Searching over the strain along [001] under uniaxial stress for a wanted volume per atom of Li2MgZrO4 (I-4m2)

The task is to find the strain along [001] under uniaxial stress at which Li2MgZrO4 (I-4m2) has a volume per atom of 10.033 Å³. A deviation of 0.009 Å³ is allowed. Each run uses rigid-ion Morse in LAMMPS 22 Jul 2025. Only a fixed set of settings is available. These are -0.8, 0, +0.8 and +1.6 %.

We start at 0 %. The result is 9.907 Å³.

Our value is too low. It is known that stretching a crystal usually gives it more volume. This points to +1.6 % as the next setting. With +1.6 %, the value is 10.028 Å³. This result matches 10.033 Å³ within the tolerance. So the search is complete.